Crystals with the rock-salt structure that contain tellurium with a chosen volume per atom

This entry searches 10 crystals with the rock-salt structure that contain tellurium for one with a volume per atom of 30.730 Å³, within 0.400 Å³. Each candidate is calculated in turn with LAK in VASP.

Below is the mean atomic mass of each candidate, known beforehand.

| candidate | mean atomic mass (u) |
|---|---|
| BiTe | 168.3 |
| LaTe | 133.3 |
| YTe | 108.3 |
| PbTe | 167.4 |
| InTe | 121.2 |
| CdTe | 120.0 |
| SrTe | 107.6 |
| GeTe | 100.1 |
| CaTe | 83.8 |
| MgTe | 76.0 |

The choice here is guided by earlier results for crystals with the rock-salt structure that contain tellurium, where a higher mean atomic mass has mostly come with a larger volume per atom. A first calculation for BiTe yields a volume per atom of 36.413 Å³. Since the result is above the target, a crystal with a lower mean atomic mass comes next. InTe, at 121.2 u, gives 32.611 Å³. A straight line through the last two results puts the target at a mean atomic mass of about 97.9 u. Of the candidates left, GeTe comes nearest, at 100.1 u, and gives 28.499 Å³. The last two results, joined by a straight line, suggest a mean atomic mass of about 111.5 u. Next is therefore YTe, at 108.3 u, the nearest remaining candidate, giving 30.506 Å³. This is the crystal that was being looked for, so the search ends here.